We want the lattice parameter a of ZrPbAsN (P3m1) to equal 3.4005 Å, within 0.0030 Å. The setting we vary is the pressure. Each run is an LDA calculation in CP2K. Only the following settings can be chosen for a run: 0, 1, 2 and 4 GPa.

At 0 GPa, the first calculation yields 3.4192 Å.
The current value is too high. Here the physics helps, since pressure usually shortens the lattice parameters. The next setting is therefore 1 GPa. It gives 3.4016 Å.
This is within the tolerance. So the search stops here.